### Biaxial strain in the (0001) plane needed for a given strain normal to the plane in CdTe (P3_121)

Which biaxial strain in the (0001) plane gives CdTe (P3_121) a strain normal to the plane of 0.722 %, to within 0.100 %? MACE-MPA-0 runs in MACE 0.3.16 settle this. Runs are possible only at the following settings: -1.5, -0.75, +0.75 and +1.5 %.

A first run at +0.75 % yields −0.671 %. The result so far is too low. As a crystal that is stretched in a plane usually gets thinner across it, the search moves to −1.5 %, which yields 1.324 %. A straight line through the last two runs reaches the target at about −0.82 %. The nearest available setting is −0.75 %, which gives 0.666 %. The result is close enough to 0.722 %, and the search is complete after three runs.